The aim here is to find the thickness of a hydrogen-capped film with (110) faces at which the band gap of SiGe (zinc blende) reaches 1.85 eV within 0.03 eV, using HSEsol calculations in VASP. Each structure entered these calculations after a prior relaxation with PBE. Runs are available at 6, 7.9, 9.9 and 11.9 Å and at no other settings, which means the setting in question can only be one of these.

A first calculation at 11.9 Å yields 1.58 eV. With the first run placed at an extreme setting and its result too low, the remaining choices all lay on one side of it. The search therefore continued with 7.9 Å, and the result there was 1.85 eV. That is close enough to 1.85 eV to fall within the tolerance, and no further runs were needed.